The question is at which pressure the volume per atom of ScAl2BiO6 (I-42m) reaches 9.971 Å³, within 0.020 Å³. Calculations with PBEsol in GPAW 26.7.0 answer it. Runs could be performed at 0, 2, 4 and 8 GPa and at no other settings.

The search starts at 0 GPa, which gives 10.067 Å³.

The result is too high, and because pressure lowers the volume per atom, the search moves to 2 GPa, where the value is 9.971 Å³. The search thus ends after two runs, the target of 9.971 Å³ being met within the tolerance.